Sought is the biaxial strain in the (0001) plane at which Si3N4 (P31c) has a density of 3.116 g/cm³, within 0.005 g/cm³. Calculations with PBE in VASP 6.6.1 are used. Calculations can be carried out only at -2.25, -1.5, -0.75 and 0 %.

The calculation at -2.25 % yields 3.219 g/cm³. It is known that stretching a crystal usually lowers its density. With the current value too high, -1.5 % was therefore chosen next, and 3.185 g/cm³ was obtained. From a straight line through the last two results, the target is expected at about +0.02 %. The run at 0 %, the nearest possible, gives 3.117 g/cm³. Since the target is reached within the tolerance, the search is complete.

For reference, the runs are tabulated below in the order of execution.

| strain (%) | density (g/cm³) |
|---|---|
| -2.25 | 3.219 |
| -1.5 | 3.185 |
| 0 | 3.117 |